Our search covers 14 crystals that contain copper. The target is a shear modulus of 55.83 GPa with a tolerance of 1.00 GPa. Each step is one calculation with MEAM in LAMMPS 22 Jul 2025. Earlier calculations provide a useful starting point. The table lists the mean nearest-neighbour distance of every candidate.

| candidate | structure | mean nearest-neighbour distance (Å) |
|---|---|---|
| CoCu2 | P-3m1 | 2.528 |
| Co5Cu | P-3m1 | 2.497 |
| NiCu6 | C2/m | 2.531 |
| CoCu3 | Pmmm | 2.529 |
| CoCu | Pmm2 | 2.513 |
| Ni2Cu3 | C2/m | 2.518 |
| Cu6Pt | C2/m | 2.550 |
| CoCu3 | Cu3Au type | 2.555 |
| NiCu3 | Cu3Au type | 2.539 |
| Co2Cu | I4/mmm | 2.502 |
| CoCu3 | C2/c | 2.537 |
| Cu4Pt | R-3m | 2.562 |
| CuPd3 | Cu3Au type | 2.692 |
| CoCu2 | I4/mmm | 2.545 |

For crystals that contain copper, earlier results suggest a pattern. Where the mean nearest-neighbour distance is larger, the shear modulus is mostly lower. We let this guide the search.

First in line is Ni2Cu3. The calculated shear modulus is 66.57 GPa. Too high. To bring the value down, we move to a larger mean nearest-neighbour distance. The next candidate is Cu4Pt with 2.562 Å, and it gives 51.75 GPa. The last two results define a straight line. It reaches the target at a mean nearest-neighbour distance of roughly 2.550 Å, so we take Cu6Pt, with 2.550 Å. The result is 47.77 GPa. With Cu6Pt we moved away from the target, not toward it. The mean nearest-neighbour distance is a guide, not a rule, so the search continues. We are below the target, so the next crystal should have a smaller mean nearest-neighbour distance. CoCu2 (P-3m1) fits, with 2.528 Å, and gives 59.13 GPa. A straight line through the last two results puts the target at a mean nearest-neighbour distance of about 2.534 Å. Of the crystals left, NiCu6 comes nearest, with 2.531 Å. It gives 56.63 GPa. We are now within the tolerance, so this is the crystal the search was meant to find.